Tuning Li2TaSbO6 (R3) to a set minimum direct gap through the pressure

For Li2TaSbO6 (R3), the pressure is changed until the minimum direct gap comes to 5.319 eV, within 0.020 eV. Method: HSE06@PBE. Program: GPAW. Before these calculations, all structures had been relaxed with PBE. Runs are available only at 0, 3, 6, 9 and 12 GPa.

First run: 0 GPa, giving 5.124 eV. The first run used the setting at the end of the range, and its value was too low. Only settings on one side remain. The next run uses 6 GPa and gives 5.323 eV. This is within the tolerance. The search ends.